Among 11 oxygen vacancies, the search looks for a defect formation energy of 6.52 eV, allowing 0.10 eV. Each candidate is calculated separately with PBEsol in VASP.

Known values of the maximum shift of a host atom, from previous calculations, for all candidates:

```
candidate  crystal structure                                               defect  max. shift of a host atom (Å)
SiO2                   I-42d                          O vacancy, cell of 23 atoms                          0.697
P2O5                    Fdd2            O vacancy (site 3 of 3), cell of 41 atoms                          0.362
ZnNi3O4                 R-3m  O vacancy (next to 4 Ni and 2 Zn), cell of 31 atoms                          0.232
Ba2ZrNbO6             P4/mmm  O vacancy (next to 1 Nb and 1 Zr), cell of 29 atoms                          0.055
ZrTiPb2O6               Pmm2           O vacancy (next to 2 Zr), cell of 29 atoms                          0.164
NbO                    Pm-3m                          O vacancy, cell of 23 atoms                          0.093
BaSrTiO4                I4mm            O vacancy (site 1 of 3), cell of 34 atoms                          0.192
HfTiO4                 I-4m2  O vacancy (next to 1 Hf and 2 Ti), cell of 29 atoms                          0.198
PbTiO3                  P4mm           O vacancy (next to 1 Ti), cell of 29 atoms                          0.509
ZrO2                    Pnma            O vacancy (2-fold site), cell of 23 atoms                          0.184
Mg4ZnO5                 C2/m  O vacancy (next to 4 Mg and 2 Zn), cell of 29 atoms                          0.320
```

Previous results on oxygen vacancies indicate that the defect formation energy is mostly lower when the maximum shift of a host atom is larger. This trend directs the search. First, the O vacancy in NbO is calculated. Result: 6.14 eV. The value is too low. The candidate the O vacancy in Ba2ZrNbO6 has a smaller maximum shift of a host atom, 0.055 Å, and its result is 6.51 eV. This crystal is the one sought, and the search stops after two runs.